Screening crystals of space group I4/mmm that contain sulfur for a target mean nearest-neighbour distance

Which of 12 crystals of space group I4/mmm that contain sulfur reaches a mean nearest-neighbour distance of 2.65 Å within 0.02 Å? We answer this by calculating each candidate in turn with PBE in VASP.

The table lists the mean atomic mass of each candidate, which is already known.

| candidate | mean atomic mass (u) |
|---|---|
| Sc2VS4Cl2 | 37.78 |
| Zn5Te4S | 86.94 |
| Sr2Fe2S2OF2 | 45.01 |
| Ge3SeS2 | 60.16 |
| Cd5Te4S | 110.45 |
| Mg4Te2SeS | 57.93 |
| Ge4SnS5 | 56.95 |
| Hg5Te4S | 154.54 |
| Mg2CdSn2S5 | 55.87 |
| Pb3SeS2 | 127.45 |
| KNi2S2 | 44.12 |
| TlCo2S2 | 77.27 |

Among crystals of space group I4/mmm that contain sulfur, a higher mean atomic mass mostly goes with a larger mean nearest-neighbour distance, according to earlier results. The search uses this to pick the next candidate.

Our first calculation, on Ge3SeS2, returns 2.69 Å. The result exceeds the target. We therefore pick Mg2CdSn2S5, whose mean atomic mass is lower at 55.87 u, and obtain 2.65 Å. It is the crystal the search is after, so no further candidate is checked.